## Finding the pressure that sets the volume per atom of MgGeO2 (Amm2)

Target: a volume per atom of 10.5 Å³ for MgGeO2 (Amm2), within 0.1 Å³. Setting: pressure. Method: PBEsol in VASP 6.6.1. Calculations are available only at 0, 5, 10 and 15 GPa.

The first run, at 0 GPa, gives 11.6 Å³. The current result is too high. It is known that pressure lowers the volume per atom. The search therefore moves to 5 GPa, which gives 11.0 Å³. Drawing a straight line through the last two results points to about 9.2 GPa. At the nearest setting, 10 GPa, the result is 10.5 Å³. The result lies within the tolerance. The search ends after three runs.